We wish to determine the biaxial strain in the (001) plane for which Y3Sc4N7 (C2/m) has a volume per atom of 12.68 Å³, allowing a tolerance of 0.03 Å³. Each trial is a calculation with PBE, carried out in VASP. The admissible settings for a run are -3.6, -2.4, -1.2 and 0 %. No other values can be treated.

The calculation at 0 %, our starting point, gives 12.92 Å³. Because stretching a crystal usually gives it more volume, a result that is too high tells us on which side of the current setting to look. The next run uses -2.4 % and yields 12.47 Å³. A straight line through the last two runs reaches the target at about -1.3 %. The nearest available setting is -1.2 %, which gives 12.69 Å³. The result therefore meets the target within the tolerance. In total, three runs were needed.